**A search of crystals of space group I4/mmm for a specified elastic constant C13**

Which of 8 crystals of space group I4/mmm has an elastic constant C13 of 122.8 GPa, within 4.0 GPa? We calculated the elastic constant C13 with PET-OMat-S in UPET, one candidate at a time.

Values of the volume per atom from earlier calculations are collected for all candidates in the following table.

```
candidate    volume per atom (Å³)
InNi3                        13.0
Fe2Ni                        11.4
Pt5B                         14.6
Ba2Ca3As2O2                  25.4
Mn4Al3                       12.0
LaMg2Zn2                     23.2
Ag5Pd3                       16.8
NiPd2Si6                     15.3
```

The choice of candidates was guided by earlier results for crystals of space group I4/mmm, in which a larger volume per atom mostly goes with a lower elastic constant C13. The search started with Fe2Ni, whose elastic constant C13 comes out as 132.1 GPa. Since the result is too high, Mn4Al3, whose volume per atom is larger at 12.0 Å³, was calculated next, giving 120.3 GPa. As this value matches the target within the tolerance, the search ends with this crystal, after two runs in total.